### Maximum zone-centre phonon frequency without LO shift across crystals that contain magnesium: locating a wanted value

We look for a crystal among 11 crystals that contain magnesium with a maximum zone-centre phonon frequency without LO shift of 514.2 cm⁻¹, to within 10.0 cm⁻¹. Each candidate is calculated separately, using PBEsol in SIESTA. For each candidate, the volume per atom is already available from earlier calculations. The values are as follows.

```
candidate             volume per atom (Å³)
SrMg (CsCl type)                      35.2
Mg2Sb (antifluorite)                  27.4
Mg3ZnO4 (C2/m)                         9.6
Mg3ZnSe4 (C2/m)                       20.2
MgGeBi2 (I-42d)                       34.7
MgZnO2 (P-6m2)                        11.3
MgAg (Cmcm)                           18.3
Mg2ZrTiO6 (P4/mmm)                    12.3
MgHg4Te4Se (I-4)                      32.5
MgZrTlAg (F-43m)                      20.4
KMg2Ga (F-43m)                        25.7
```

To choose the next candidate, the workflow relies on earlier results for crystals that contain magnesium: in these, a larger volume per atom mostly comes with a lower maximum zone-centre phonon frequency without LO shift. Our first calculation, for MgHg4Te4Se, gives a maximum zone-centre phonon frequency without LO shift of 252.1 cm⁻¹. Too low, so we choose a smaller volume per atom. The next candidate is MgZrTlAg (20.4 Å³), which gives 235.8 cm⁻¹. The result for MgZrTlAg moved away from the target, against the rule of thumb, so the volume per atom is not all that counts. The search goes on. Since the value is too low, we pick Mg3ZnO4, whose volume per atom is smaller at 9.6 Å³. The calculation gives 544.4 cm⁻¹. A linear estimate based on the last two results points to a volume per atom of about 10.7 Å³. The nearest candidate still available is MgZnO2, with 11.3 Å³. It gives 517.3 cm⁻¹. This is the crystal the search was looking for.